This search asks at which pressure AlGa6Sb7 (Imm2) reaches a lattice parameter b of 29.620 Å, within 0.080 Å. VASP 6.6.1 with PBEsol supplies the values. The available runs use 0, 1.5, 3 and 6 GPa, and nothing lies in between.

The first run, at 0 GPa, gives 30.296 Å. The current result is too high. Since pressure usually shortens the lattice parameters, the next run moves to 3 GPa, which gives 29.786 Å.

The value moves toward the target without reaching it. A run further on, at 6 GPa, returns 29.380 Å. Since 29.620 Å falls between the results of the adjacent settings 3 GPa and 6 GPa, and both lie outside the tolerance, no setting succeeds. The nearest is 3 GPa with 29.786 Å. A linear estimate puts the target at roughly 4.2 GPa.